For SrMgH4 (Cmc2_1), we look for the pressure that gives a lattice parameter c of 5.296 Å (within 0.020 Å). Calculations with SevenNet-l3i5 in SevenNet 0.13.0 will tell us. We can only run the calculation at a fixed set of settings. These are 0, 2, 4 and 6 GPa.

Our starting point is 0 GPa. There the value is 5.608 Å. So far the value is too high. Since pressure usually shortens the lattice parameters, the search moves to 2 GPa. That run gives 5.492 Å. A linear estimate from the last two runs puts the target near 5.4 GPa. We take the closest setting we have, 6 GPa. The result is 5.291 Å. The result lies within the tolerance. The search is over after three runs.